Task: among 14 films with (001) faces that contain oxygen, find one with an ionisation energy of 4.8 eV, within 0.2 eV. The ionisation energy is calculated one candidate at a time with HSE06 in VASP. Known from earlier calculations, the band gap values of the candidates are as follows.

<table>
<tr><th>candidate</th><th>crystal structure</th><th>film</th><th>band gap (eV)</th></tr>
<tr><td>CuWO4(001)</td><td>P2/c</td><td>10.0 Å</td><td>2.98</td></tr>
<tr><td>LiInSi2O6(001)</td><td>C2/c</td><td>5.1 Å</td><td>2.93</td></tr>
<tr><td>Sr3SiO(001)</td><td>Pnma</td><td>14.1 Å</td><td>0.41</td></tr>
<tr><td>ZnGeO3(001)</td><td>Pnma</td><td>10.0 Å</td><td>3.16</td></tr>
<tr><td>TaGaO4(001)</td><td>P2/c</td><td>12.4 Å</td><td>4.61</td></tr>
<tr><td>GaBiO3(001)</td><td>Pcca</td><td>5.0 Å</td><td>3.64</td></tr>
<tr><td>Ba2CuP2O8(001)</td><td>C2/m</td><td>19.8 Å</td><td>3.56</td></tr>
<tr><td>ZnMoO4(001)</td><td>P2/c</td><td>9.7 Å</td><td>4.68</td></tr>
<tr><td>Mg4VO5(001)</td><td>I4/m</td><td>8.5 Å</td><td>1.57</td></tr>
<tr><td>Ta2ZnO6(001)</td><td>P4_2/mnm</td><td>18.3 Å</td><td>4.05</td></tr>
<tr><td>SiO2(001)</td><td>rutile</td><td>9.4 Å</td><td>4.52</td></tr>
<tr><td>Ta2O5(001)</td><td>C2/c</td><td>8.0 Å</td><td>4.52</td></tr>
<tr><td>ScVO4(001)</td><td>I4_1/a</td><td>13.2 Å</td><td>4.10</td></tr>
<tr><td>SrSnO3(001)</td><td>Pnma</td><td>8.6 Å</td><td>2.84</td></tr>
</table>

For films with (001) faces that contain oxygen, a larger band gap has mostly come with a higher ionisation energy in earlier results, and the choice uses this.

A first run on Sr3SiO(001) returns an ionisation energy of 1.9 eV. The last result is below the target, so the search moves to a larger band gap. Mg4VO5(001), with 1.57 eV, gives 2.8 eV. The last two points suggest, on a straight line, a band gap of about 4.15 eV. With 4.10 eV, ScVO4(001) is the closest remaining choice, giving 8.9 eV. Linear estimate from the last two results: a band gap near 2.40 eV. Of the remaining candidates, SrSnO3(001), at 2.84 eV, comes nearest. Result: 6.9 eV. No match was found. Given the rule that guided the search and the values found so far, the band gap of the wanted crystal should fall between 1.57 eV and 2.84 eV. Every untried candidate lies outside that range. The nearest value came from Mg4VO5(001), at 2.8 eV.